The task is to find the biaxial strain in the (0001) plane at which AlB5N6 (R32) has a volume per atom of 9.9 Å³, within 0.1 Å³. Calculations with PBE+D3(BJ) in VASP provide the answer. For this task, you pick your runs from -2, -1, 0, +1 and +2 % and from nothing else.

The search begins at 0 %, which gives 9.5 Å³. The current value is too low. From physics we know that stretching a crystal usually gives it more volume, so +2 % is the sensible next choice. It yields 9.9 Å³. That meets the target within the tolerance. The search ends here, after two runs.